## Finding the right thickness of a film with (101) faces for a chosen ionisation energy in BaSrH4 (P4/mmm)

The goal is an ionisation energy of 4.40 eV for BaSrH4 (P4/mmm), give or take 0.02 eV. The question is what thickness of a film with (101) faces gets there. We use PBE calculations in GPAW to find out. Runs were possible at a fixed set of settings only. These were 3.5, 7.1, 10.6 and 14.1 Å.

We start at 10.6 Å. The result is 4.08 eV. That is too low. One run does not show which way to go, so we try 14.1 Å. It gives 4.03 eV.

The step took us further from the target. So we turn around and try 7.1 Å. It yields 4.21 eV. The value moved toward the target but stopped short. The next run, at 3.5 Å, gives 4.41 eV. This is close enough to the target of 4.40 eV. The search stops after four runs.